SiGeN2O (P2_1): determination of the thickness of a film with (100) faces that yields a target minimum direct gap

For SiGeN2O (P2_1), the thickness of a film with (100) faces is varied until the minimum direct gap comes within 0.01 eV of 3.10 eV, with each setting calculated in SIESTA at the PBE+D3(BJ) level. The crystal structures used here had been relaxed beforehand with PBEsol. No setting other than 4.8, 9.6, 14.4 and 19.2 Å can be used in a run.

Starting at 9.6 Å, the first result is 3.00 eV.

With the value too low and the direction unknown, the next run is placed at 4.8 Å, where 2.85 eV is found.

To reverse the last change, which led away from the target, the next run is placed at 19.2 Å. The result is 3.13 eV.

Since the results at 9.6 Å and 19.2 Å bracket the target, a run at 14.4 Å is carried out next and yields 3.10 eV.

This is within the tolerance around the target of 3.10 eV, and the search is ended after four runs.